I wanted to know at which biaxial strain in the (0001) plane the minimum optical phonon frequency of CaCO3 (R-3c) would come to 102.33 cm⁻¹, within 0.40 cm⁻¹. This was worked out with PBEsol calculations in VASP 6.6.1. Because runs were possible at -0.8, 0, +0.8 and +1.6 % only, the search was restricted to this set of settings.

A first run was made at −0.8 %. It gave 94.32 cm⁻¹. Since the first run had been at the end of the available settings and its value was too low, the remaining candidates all lay on one side. Running 0 % next gave 96.24 cm⁻¹.

The last step had not gone far enough, although the direction was correct. The next run, at +1.6 %, gave 102.59 cm⁻¹. This was within the tolerance of the target, so the search ended.